The question is which of 17 crystals of space group Pmn2_1 has a formation energy of −0.687 eV/atom, within 0.100 eV/atom. The formation energy is calculated with PBE in VASP 6.6.1, one candidate at a time.

For each candidate, the table gives the mean atomic mass, which is known in advance.

```json
[
  {"candidate": "AlCoAgSb", "mean atomic mass (u)": 78.9},
  {"candidate": "ZrTaSiGe", "mean atomic mass (u)": 93.2},
  {"candidate": "Al2SeS", "mean atomic mass (u)": 41.2},
  {"candidate": "Ca2SeSO6", "mean atomic mass (u)": 28.7},
  {"candidate": "NiCuAuSn", "mean atomic mass (u)": 109.5},
  {"candidate": "TiTaSiGe", "mean atomic mass (u)": 82.4},
  {"candidate": "RuTeSe", "mean atomic mass (u)": 102.5},
  {"candidate": "TiNbO4", "mean atomic mass (u)": 34.1},
  {"candidate": "CdSiO3", "mean atomic mass (u)": 37.7},
  {"candidate": "TaWO4", "mean atomic mass (u)": 71.5},
  {"candidate": "MgZn3O4", "mean atomic mass (u)": 35.6},
  {"candidate": "Ni3O2F4", "mean atomic mass (u)": 31.6},
  {"candidate": "Sc2HfPbO6", "mean atomic mass (u)": 57.2},
  {"candidate": "Ca2Zr2SO5", "mean atomic mass (u)": 37.5},
  {"candidate": "LiAgH2", "mean atomic mass (u)": 29.2},
  {"candidate": "Ge3Sn", "mean atomic mass (u)": 84.1},
  {"candidate": "IrRuSi2", "mean atomic mass (u)": 87.4}
]
```

For crystals of space group Pmn2_1, earlier calculations indicate that where the mean atomic mass is higher, the formation energy is mostly higher as well. This trend steers the search. Starting with Ca2Zr2SO5, the calculation gives −3.021 eV/atom. To bring the result up, a crystal with a higher mean atomic mass is needed, and ZrTaSiGe, with a mean atomic mass of 93.2 u, gives −0.352 eV/atom. A linear estimate through the previous two points places the target at a mean atomic mass near 86.2 u. Of the untried candidates, IrRuSi2 with 87.4 u lies closest and comes out at −0.652 eV/atom. This result lies within the tolerance, and the crystal is the one sought.